# Al2O3 (Pna2_1): mean nearest-neighbour distance controlled by biaxial strain in the (001) plane

The target is a mean nearest-neighbour distance of 1.7847 Å for Al2O3 (Pna2_1), to within 0.0010 Å. The setting varied is biaxial strain in the (001) plane, and each run uses r2SCAN in the unnamed code. Runs exist for -2, -1, 0, +1 and +2 % only.

The first run, at 0 %, gives 1.7968 Å. Given that stretching a crystal usually moves its atoms apart, and that the present result is too high, the search continues with -2 %. The value there is 1.7847 Å. With that, the result lies within the tolerance, and the search stops after two runs.